### Crystals of 5 elements: selection by band gap

Target: a band gap of 2.12 eV, within 0.10 eV, among 11 crystals of 5 elements. Each candidate is calculated separately with RPBE in VASP. The crystal structures were relaxed beforehand with PBE. The following table gives the mean atomic mass, known beforehand, for every candidate.

| candidate | mean atomic mass (u) |
|---|---|
| Mg4Ti2SiGeO12 (R3) | 24.28 |
| ZrHfSiGeO8 (I-4m2) | 41.54 |
| MnFe2CoNi2Pt2 (C2/m) | 91.64 |
| FeGe3Te2SeS (Pm) | 80.00 |
| PtGe3Te2SeS (Pm) | 97.40 |
| Zn3CdHgPbSe6 (Cm) | 99.18 |
| Zn4SiGeSn2O12 (R3) | 39.58 |
| Li2PdPt2SN8 (C2/m) | 46.76 |
| Sc2Al4GaInO12 (P-1) | 28.72 |
| Mn2Fe2CoNiPt2 (C2/m) | 91.17 |
| Ge3PbTe2SeS (Pm) | 98.92 |

Among crystals of 5 elements, a higher mean atomic mass mostly goes with a smaller band gap, according to earlier results. The choice of the next candidate follows this trend. Mg4Ti2SiGeO12 is taken first. Result: 3.27 eV. Above target, so the next choice is Li2PdPt2SN8, with a higher mean atomic mass of 46.76 u. It yields 0.00 eV. By a linear estimate, the target corresponds to a mean atomic mass of roughly 32.19 u. Of those left, Sc2Al4GaInO12, at 28.72 u, is the closest and yields 2.23 eV. This is too high, so a crystal with a higher mean atomic mass is next: Zn4SiGeSn2O12, with a mean atomic mass of 39.58 u. It gives 1.53 eV. The closest result was that of Sc2Al4GaInO12, 2.23 eV. By the computed values and the search rule, the wanted mean atomic mass lies between 28.72 u and 39.58 u. The list of untried candidates contains none in this range, and the search ends here without a match.